## Finding the crystal among crystals that contain tantalum with the wanted formation energy

We have 9 crystals that contain tantalum and want one whose formation energy is -0.54 eV/atom, give or take 0.10 eV/atom. The formation energy is calculated with PBEsol in Quantum ESPRESSO 7.5, one candidate at a time.

Earlier calculations already give the volume per atom of each candidate, listed below.

| candidate | volume per atom (Å³) |
|---|---|
| ZrTa3C4 (R-3m) | 11.3 |
| RbTaN2 (R-3m) | 14.2 |
| KLiTa2O6 (R32) | 12.0 |
| TaW (Cmm2) | 16.5 |
| TaWMoC3 (R3) | 10.6 |
| TaNb (P2_1/m) | 17.6 |
| NaLiTa2O6 (Pmm2) | 12.3 |
| Ta2NbN3 (P3) | 11.2 |
| TiTaNbAl5 (P4/mmm) | 15.9 |

In earlier results for crystals that contain tantalum, those with a larger volume per atom have tended to show a higher formation energy, and we use that to choose the next candidate. Our first calculation, for TaNb, gives 0.00 eV/atom. To bring the value down to the target, we chose a crystal with a smaller volume per atom, namely TaW at 16.5 Å³. The result is -0.05 eV/atom. The result is above the target, so the next pick has a smaller volume per atom. That is TiTaNbAl5, with 15.9 Å³, and it gives -0.34 eV/atom. That is too high, so we moved to a crystal with a smaller volume per atom: RbTaN2, at 14.2 Å³. It gives -0.86 eV/atom. After four runs, we have not found the crystal we were looking for. The results and the search rule point to a volume per atom between 14.2 Å³ and 15.9 Å³, aiming at -0.54 eV/atom, yet no candidate left to try has a value there. Of everything computed, TiTaNbAl5 came closest with -0.34 eV/atom.